Our target is a band gap of 0.41 eV, within 0.03 eV, among 9 crystals of four elements. Candidates are calculated one at a time with PBEsol+D3 in SIESTA.

Each candidate's formation energy is already available from earlier calculations, and we list these values here.

```
candidate   structure  formation energy (eV/atom)
CdHgTeS           R3m                     -0.3171
ZnCdSn2O6          R3                     -1.5974
Cs2RbKS6           Cm                     -1.2012
MgHgTeSe         Pmm2                     -0.5577
Rb2GeSnI6      P4/mmm                     -1.2894
GaAuTeSe   I2_12_12_1                     -0.1124
GaInSbP         I-4m2                     -0.1195
Ga4InAs4P          Cm                     -0.3053
GaCuTeSe   I2_12_12_1                     -0.2492
```

In earlier results for crystals of four elements, candidates with a higher formation energy mostly had a smaller band gap, so we let the formation energy steer the search.

First in line is Cs2RbKS6. Its band gap is 1.27 eV. The result exceeds the target, which points to a higher formation energy. We therefore take GaAuTeSe (-0.1124 eV/atom) and obtain 0.00 eV. A linear estimate from the two latest results points to a formation energy around -0.4639 eV/atom, and MgHgTeSe (-0.5577 eV/atom) is the nearest candidate still left. It gives 0.68 eV. From a linear estimate based on the last two results, the target corresponds to a formation energy near -0.3809 eV/atom. The closest remaining candidate is CdHgTeS (-0.3171 eV/atom), which yields 0.00 eV. In short, the search comes up empty. Judging by the results so far and the rule we followed, the wanted crystal should have a formation energy between -0.5577 eV/atom and -0.3171 eV/atom, but the candidates not yet computed all lie outside this range. The closest value we obtained was 0.68 eV, for MgHgTeSe.